This section seeks, among 13 films with (100) faces that contain palladium, a crystal whose net spin moment per atom equals 0.68 μB to within 0.04 μB, with each candidate calculated in turn using PBEsol as implemented in VASP.

For each of the candidates, the mean nearest-neighbour distance is known from previous calculations, as summarised in the table that follows.

\begin{tabular}{lrrr}
\hline
candidate & crystal structure & film & mean nearest-neighbour distance (Å) \\
\hline
Ni3AuPd2(100) & – & 13 Å, Au at the surface & 2.5085 \\
Ni3Pd2(100) & C2/m & 7.3 Å & 2.4794 \\
Ni5Pd2(100) & C2/m & 8.0 Å & 2.4476 \\
Ni3CuPd2(100) & – & 13 Å, Cu at the surface & 2.4833 \\
FeNi3Pd(100) & – & 7 Å, Pd at the surface & 2.4235 \\
Ni3Pd(100) & Pmmn & 4.1 Å & 2.4369 \\
FeCo2Pd2(100) & C2/m & 10.9 Å & 2.4555 \\
Co3Pd(100) & Imm2 & 3.9 Å & 2.3467 \\
NiPd(100) & – & 13 Å, Pd at the surface & 2.5034 \\
NiPdPt3(100) & – & 8 Å, Ni at the surface & 2.5751 \\
EuPd2Si2(100) & I4/mmm & 4.2 Å & 2.4997 \\
VPd3(100) & I4/mmm & 3.8 Å & 2.5097 \\
Co2Pd(100) & Immm & 3.9 Å & 2.3774 \\
\hline
\end{tabular}

Earlier results for films with (100) faces that contain palladium show that those with a larger mean nearest-neighbour distance mostly have a smaller net spin moment per atom, and this trend guides the choice of candidates. The search begins with FeCo2Pd2(100), whose net spin moment per atom comes out as 1.43 μB. Because the value exceeds the target, NiPdPt3(100) is tried next, since its mean nearest-neighbour distance of 2.5751 Å is larger. It returns 0.27 μB. Drawing a straight line through the two most recent results places the target near a mean nearest-neighbour distance of 2.5328 Å, so VPd3(100), the closest of those left at 2.5097 Å, is calculated next and yields 0.38 μB. Since this is too low, a crystal with a smaller mean nearest-neighbour distance is taken next: Ni3Pd2(100), with a mean nearest-neighbour distance of 2.4794 Å, which gives 0.57 μB. After four runs, the search ends without a match. Taken together with the rule that guided the selection, the results so far place the wanted crystal at a mean nearest-neighbour distance between 2.4555 Å and 2.4794 Å, yet none of the candidates still untried falls within that interval. The closest result obtained was that of Ni3Pd2(100), at 0.57 μB.